I want the biaxial strain in the (0001) plane at which Ga4In4Se7S (P3m1) has a density of 5.222 g/cm³, to within 0.010 g/cm³. The runs are r2SCAN+D3(BJ) calculations in VASP. My calculations are restricted to -1.5, -0.75, 0, +0.75 and +1.5 %, so the answer has to come from those runs.

First run at 0 %: 5.167 g/cm³. The value so far is too low. Since stretching a crystal usually lowers its density, I moved to -1.5 %, which gives 5.278 g/cm³.

Taking the last two points as a straight line puts the target at roughly -0.74 %, so I go to -0.75 %, the nearest setting. It gives 5.221 g/cm³. Close enough to 5.222 g/cm³. I stop the search after three runs.

I list the runs above again in the table, in the order in which they were made.

| strain (%) | density (g/cm³) |
|---|---|
| 0 | 5.167 |
| -1.5 | 5.278 |
| -0.75 | 5.221 |